# Which biaxial strain in the (0001) plane gives AlGaIn2O6 (P-6m2) the density we want?

At which biaxial strain in the (0001) plane does the density of AlGaIn2O6 (P-6m2) reach 6.25 g/cm³, within 0.02 g/cm³? I answer this with PBE calculations in VASP. You can choose among -4.5, -3, -1.5 and 0 %, since these are the settings at which runs can be done.

The first calculation is at 0 %. It gives 6.03 g/cm³. With the value too low, I look at what we know: stretching a crystal usually lowers its density. This points me to -1.5 %, and that run gives 6.13 g/cm³. Drawing a straight line through the last two results, I expect the target near -3.3 %. I run the closest available setting, -3 %, and get 6.24 g/cm³. This meets the target of 6.25 g/cm³ within the tolerance, and the search stops.